Dependence of the lattice parameter b of BaZn2O3 (Immm) on share of Zn replaced by In

For BaZn2O3 (Immm), we seek the share of Zn replaced by In giving a lattice parameter b of 4.369 Å, with a tolerance of 0.003 Å, from PBEsol calculations carried out in the unnamed code. Calculations are available only at 0, 5.56, 10 and 25 %.

The first run, at 10 %, gives 4.330 Å.

With the value too low and only one point available, the direction is unclear. A second run at 25 % gives 4.369 Å.

With this, the search for 4.369 Å is complete after two runs.